We have 12 crystals of space group P3m1. We look for one with an elastic constant C44 of 45.1 GPa, within 2.0 GPa. Each candidate is calculated separately with SevenNet-l3i5, using SevenNet 0.13.0. Each candidate's volume per atom is known from earlier calculations and is shown in the table.

```
candidate	volume per atom (Å³)
Si7Sn5	26.380
Si2GeSnC2	15.581
Al2GaInN4	12.197
Zn5HgTe6	30.690
Al5Ni2Cu2Pt	14.418
HfTi4CrN6	9.810
CrW7N8	10.043
Zn2Cd2SeS3	23.985
In2Cu9Au	14.430
Al7Co4Ni3	12.947
MgZn2CdSe4	26.113
Ni2Pt2SiGe	14.285
```

To choose, we look at earlier results for crystals of space group P3m1. There, a lower elastic constant C44 mostly goes with a larger volume per atom.

The first candidate is In2Cu9Au. Its elastic constant C44 comes out as 32.2 GPa.

Too low. We move to a smaller volume per atom and choose Al2GaInN4 (12.197 Å³). This gives 69.4 GPa.

The last two results define a straight line. On it, the target falls at a volume per atom of about 13.656 Å³. Ni2Pt2SiGe comes closest, with 14.285 Å³, and gives 35.6 GPa.

We are too low. A crystal with a smaller volume per atom should help. Al7Co4Ni3 has 12.947 Å³ and gives 46.0 GPa.

The search ends here, since this crystal is the one we looked for.